Searching crystals that contain silicon for a crystal with a wanted minimum direct gap

Using GPAW 26.7.0 with PBE, we calculate the minimum direct gap of 13 crystals that contain silicon, one at a time, until one reaches 2.7 eV within 0.1 eV. The crystal structures were relaxed beforehand with PBEsol.

The table below gives the known mean atomic mass of every candidate.

| candidate | structure | mean atomic mass (u) |
|---|---|---|
| ZnSiN2 | P3m1 | 30.37 |
| ZrSi3O8 | Cmmm | 25.29 |
| TiSiPb2O6 | P4/mmm | 58.63 |
| Ge2SiN4 | Imma | 32.77 |
| Zn4SiGeO8 | P3m1 | 35.02 |
| SnSiO4 | F-43m | 35.13 |
| SiSe2 | I-42d | 62.01 |
| Si7Ge5 | Cm | 46.65 |
| Si2SnO6 | C2 | 30.10 |
| TiSi3O8 | C2 | 21.68 |
| Si5Sn | Imm2 | 43.19 |
| Si3Ge5Sn2 | C2 | 68.48 |
| BeAg2SiO4 | Pc | 39.60 |

For crystals that contain silicon, earlier results suggest that the minimum direct gap is mostly smaller where the mean atomic mass is higher, and the search follows this trend.

Our first calculation, for TiSiPb2O6, yields 1.0 eV.

Since the value falls short, we try BeAg2SiO4, whose mean atomic mass is lower at 39.60 u. It gives 1.2 eV.

The result is below the target. Next is TiSi3O8, with a lower mean atomic mass of 21.68 u, giving 4.5 eV.

By a linear estimate the target lies at a mean atomic mass of about 31.45 u. ZnSiN2 (30.37 u) is the nearest candidate left and gives 0.8 eV.

Fitting a straight line to the last two results gives a mean atomic mass near 25.91 u. Running ZrSi3O8, at 25.29 u, yields 2.7 eV.

This crystal fits the search, and no further candidates need to be checked.